**A target maximum zone-centre phonon frequency without LO shift among crystals of space group P3_221**

This section searches 8 crystals of space group P3_221 for one with a maximum zone-centre phonon frequency without LO shift of 199.3 cm⁻¹, to within 10.0 cm⁻¹. Candidates are calculated one at a time with PBE+D3(BJ) in VASP. Earlier calculations give the mean nearest-neighbour distance for each candidate, as shown in the following table.

| candidate | mean nearest-neighbour distance (Å) |
|---|---|
| Se | 2.445 |
| Te | 2.917 |
| HgS | 2.410 |
| HgSe | 2.564 |
| TeSe | 2.679 |
| HgTe | 2.756 |
| S | 2.077 |
| HgO | 2.071 |

The choice was guided by a trend seen in earlier results for crystals of space group P3_221, namely that a larger mean nearest-neighbour distance mostly comes with a lower maximum zone-centre phonon frequency without LO shift. As a starting point, HgO is calculated, giving a maximum zone-centre phonon frequency without LO shift of 551.6 cm⁻¹. The value exceeds the target, and the search therefore moves to a larger mean nearest-neighbour distance. For HgTe, with a mean nearest-neighbour distance of 2.756 Å, the result is 164.2 cm⁻¹. A straight line through the last two results puts the target at a mean nearest-neighbour distance of about 2.694 Å. Of the remaining candidates, TeSe comes nearest, with 2.679 Å, and it gives 175.8 cm⁻¹. The last two results define a straight line that reaches the target at a mean nearest-neighbour distance of about 2.523 Å. Of the candidates not yet calculated, HgSe (2.564 Å) is closest, and its result is 207.6 cm⁻¹. The result agrees with the target of 199.3 cm⁻¹ within the tolerance, and the search among the crystals ends here.